Selecting from crystals that contain lanthanum by band gap

The search covers 11 crystals that contain lanthanum. Sought: a band gap of 1.82 eV within 0.20 eV, calculated with r2SCAN+rVV10 in the unnamed code, one candidate per run.

Candidates with their known mean atomic mass:

\begin{tabular}{lrr}
\hline
candidate & structure & mean atomic mass (u) \\
\hline
LaTe & rock salt & 133.25 \\
La2O3 & Ia-3 & 65.16 \\
LaSi & Pnma & 83.50 \\
LaAlO3 & R-3c & 42.78 \\
LaTiO2N & P2\_1 & 46.56 \\
LaAgS2 & R-3m & 77.72 \\
LaF3 & P6\_3/mmc & 48.98 \\
LaN & CsCl type & 76.46 \\
LaNbO4 & I4\_1/a & 49.30 \\
LaN & rock salt & 76.46 \\
LaTiO2N & Pmma & 46.56 \\
\hline
\end{tabular}

Among crystals that contain lanthanum, those with a higher mean atomic mass have mostly had a smaller band gap in earlier results. The choice follows this trend. Starting with LaF3, the band gap comes out as 6.84 eV. The result is too high. The next candidate is LaSi, with a higher mean atomic mass of 83.50 u. It gives 0.00 eV. A lower mean atomic mass should raise the result. Candidate La2O3 (65.16 u) gives 3.78 eV. A higher mean atomic mass should lower the result. Candidate LaAgS2 (77.72 u) gives 2.53 eV. Search ended without a match after four runs. From the results so far and the search rule, the wanted crystal should have a mean atomic mass between 77.72 u and 83.50 u, but no untried candidate falls in that range. Closest result: LaAgS2, at 2.53 eV.